## Strain along [0001] under uniaxial stress and the band gap of Zn3Cd2Se2S3 (R3m)

The runs below seek the strain along [0001] under uniaxial stress at which Zn3Cd2Se2S3 (R3m) has a band gap of 1.654 eV, within 0.007 eV. All of them were carried out with r2SCAN in VASP. The calculations start from crystal structures that had previously been relaxed with PBEsol. Because runs are possible only at 0, +0.8, +1.6 and +2.4 %, any setting outside this list lies beyond what the data set can address.

Starting at 0 %, the value obtained is 1.746 eV. The search began at one end of the settings, where the result turned out too high. Only one direction was left open after that, and the following run, at +0.8 %, gave 1.703 eV. From a straight line through the previous two points, the target should lie at about +1.71 %. The run at +1.6 %, the closest setting available, returns 1.656 eV. This is within the tolerance of the target, so the search ended here after three runs.